Here we search for the share of Si replaced by Sn that gives SiO2 (P6_3/mmc) a volume per atom of 18.84 Å³, to within 0.50 Å³. The calculations are done with PBEsol, using SIESTA. Only the following settings are open to us for calculations: 0, 25, 50, 75 and 100 %. Any answer must come from one of these.

To start, we run the calculation at 25 %. It gives 19.80 Å³. This is too high. From one run alone we cannot tell which way to move, so a second run is made at 75 %. It gives 25.88 Å³. That step moved us away from the target. So we turn around and try 0 %, on the other side, which gives 17.30 Å³. Here no available setting gives the target. The neighbouring settings 0 % and 25 % give results on either side of 18.84 Å³, yet both fall outside the tolerance. The nearest result comes from 25 %, which gives 19.80 Å³. If we draw a straight line between the two results, it meets the target at about 15 %.